Target: an in-plane stress of 3.37 GPa for TiIn3O6 (R3), within 0.40 GPa, reached by adjusting the biaxial strain in the (10-10) plane. Each run is a PBE calculation in Quantum ESPRESSO. No settings other than -2.4, -1.2, +1.2 and +2.4 % are available for runs.

The first run is made at −2.4 %. Result: −4.66 GPa.

So far the result is too low. It is known that more stretching needs more tensile stress. The next setting was therefore +1.2 %, which gave 2.06 GPa.

A straight line through the last two runs reaches the target at about +1.9 %. The nearest available setting, +2.4 %, gives 3.63 GPa.

This result lies within the tolerance, so no further runs are needed. Total: three runs.